To locate the biaxial strain in the (100) plane at which Mg2Al3GaO8 (C2/m) attains a density of 4.014 g/cm³ within 0.007 g/cm³, we performed PBE calculations in VASP at several settings. Within the present set of calculations, the setting can take only the values -2.4, -1.6, -0.8 and 0 %, and values in between are not accessible.

The search opens with a run at 0 %, which gives 3.958 g/cm³. As the current result is too low and stretching a crystal usually lowers its density, the search continues on the side this indicates, with -0.8 %. That run gives 3.994 g/cm³. A straight line through the last two runs reaches the target at about -1.24 %. The nearest available setting is -1.6 %, and there the calculation gives 4.030 g/cm³. Between the neighbouring settings -1.6 % and -0.8 % the result passes the target of 4.014 g/cm³, but neither lies within the tolerance, so no setting is found. The nearest is -1.6 %, which gives 4.030 g/cm³. A linear interpolation between the two results reaches the target at roughly -1.24 %.